## Finding the share of Cd replaced by Mg that gives Cd4TeSeS2 (Pm) a chosen effective electron mass

We want to find the share of Cd replaced by Mg at which Cd4TeSeS2 (Pm) has an effective electron mass of 0.213 mₑ, give or take 0.006 mₑ. To find it, we run PW91 calculations in GPAW. The atomic positions and cell shapes were relaxed in advance, using PBEsol. The available settings are limited to 12.5, 50, 87.5 and 100 %.

The first calculation is done at 50 %. It comes out at 0.171 mₑ.
The result falls short of the target, but one point alone gives no direction. A second run at 12.5 % yields 0.102 mₑ.
A linear estimate from the last two runs points to about 73 %. The nearest setting we can use is 87.5 %, and it gives 0.213 mₑ.
The result falls within the tolerance, so the search is finished after three runs.